Among 11 crystals that contain hafnium, the aim is to find one with a longitudinal speed of sound of 4.90 km/s, within 0.10 km/s. The longitudinal speed of sound is calculated with LDA in GPAW 26.7.0, one candidate at a time.

For each candidate, earlier calculations provide the mean nearest-neighbour distance. They are summarised below.

| candidate | mean nearest-neighbour distance (Å) |
|---|---|
| HfRhAs (half-Heusler) | 2.59 |
| ZrHfN2 (P4/mmm) | 2.24 |
| HfNb3C4 (Pm-3m) | 2.23 |
| HfRu (CsCl type) | 2.76 |
| ZrHfGe2O8 (I-4) | 1.83 |
| HfPdPb (half-Heusler) | 2.73 |
| HfPdGe (half-Heusler) | 2.60 |
| HfPdSi (half-Heusler) | 2.58 |
| HfCo (CsCl type) | 2.67 |
| HfNiSi (half-Heusler) | 2.46 |
| HfPtSi (half-Heusler) | 2.60 |

For crystals that contain hafnium, the longitudinal speed of sound has mostly decreased as the mean nearest-neighbour distance increased in earlier results. The choice of the next candidate follows this pattern.

For the first candidate, ZrHfN2, the longitudinal speed of sound is 6.97 km/s. This result is too high. A crystal with a larger mean nearest-neighbour distance is taken next. This is HfCo, with a mean nearest-neighbour distance of 2.67 Å, and it gives 4.41 km/s. A linear estimate from the last two results places the target near a mean nearest-neighbour distance of 2.59 Å. The closest remaining candidate is HfRhAs, at 2.59 Å. Its result is 4.85 km/s. This is the crystal that was looked for. No further candidate needs to be examined.